Among 12 crystals that contain sulfur, one with a minimum direct gap of 4.254 eV (tolerance 0.070 eV) is sought. Each candidate is calculated in turn with r2SCAN in VASP. Structures: relaxed with PBE before these calculations. The table gives the known mean atomic mass for every candidate.

```
candidate           mean atomic mass (u)
Cd4Te3S (P-4m2)                      108
Zn4SnS5 (R3m)                         54
GaInTeS (Pm)                          86
MgCdSeS (P3m1)                        62
Mg2TeS (Cm)                           52
SnAs2S4 (Pnma)                        57
Rb3NaLi4S4 (P-43m)                    36
Ga2S3 (R-3c)                          47
Pb5TeS4 (R-3m)                       129
AlGaS3 (R32)                          39
CaMgS2 (R-3m)                         32
Ag6TeSI2 (C2)                        106
```

The choice is guided by earlier results for crystals that contain sulfur: a higher mean atomic mass mostly means a smaller minimum direct gap.

For Ag6TeSI2, tried first, the minimum direct gap comes out at 0.940 eV.

Too low. Next is Rb3NaLi4S4, whose mean atomic mass is lower (36 u). Result: 2.708 eV.

Too low, hence CaMgS2, with mean atomic mass 32 u, which is lower. It gives 4.219 eV.

So this crystal is the one sought.